Calculations with PBEsol, run in GPAW 26.7.0, are used to locate the biaxial strain in the (11-20) plane at which the mean nearest-neighbour distance of MnFe3 (R-3m) comes to 2.412 Å, with a tolerance of 0.002 Å. Calculations are available at -1, -0.5, 0, +0.5 and +1 % and at no other settings.

A first calculation is made at −1 % and returns 2.376 Å.
With the current result too low, the next step follows from the fact that stretching a crystal usually moves its atoms apart. That step is 0 %, and its value is 2.400 Å.
Fitting a straight line to the last two runs gives an estimate of about +0.50 % for the target. With +0.5 % as the nearest available setting, the result is 2.412 Å.
Here the result agrees with the target of 2.412 Å to within the tolerance, and the search closes after three runs.